## Search among crystals that contain molybdenum for a set density of states near the Fermi level

This memo tracks a search over 11 crystals that contain molybdenum. Target density of states near the Fermi level: 0.73 states/eV per atom, within 0.03 states/eV per atom. Runs use r2SCAN in VASP, one crystal at a time. Candidates and their known mean atomic mass:

| candidate | structure | mean atomic mass (u) |
|---|---|---|
| WMoSi3Ge | Amm2 | 73 |
| CuRhMo2 | P4mm | 90 |
| NbW3Mo2 | Amm2 | 139 |
| CuRuMo2 | Cmmm | 89 |
| Nb2MoN3 | P-6m2 | 54 |
| Ta3MoO6 | R3 | 73 |
| AuMo | CsCl type | 146 |
| ZrTi2Mo2N5 | C2/m | 45 |
| Ta3WMo2 | P4/mmm | 153 |
| CrMoO6 | P4/mmm | 30 |
| Ta2WMo2 | Fmmm | 148 |

For crystals that contain molybdenum, earlier results show a trend: those with a higher mean atomic mass mostly have a higher density of states near the Fermi level. The search uses this.

Start: Ta2WMo2, with a density of states near the Fermi level of 0.55 states/eV per atom. Too low, so we look for a higher mean atomic mass. Ta3WMo2 has 153 u. It gives 0.71 states/eV per atom. This is the crystal in question, and the search is done.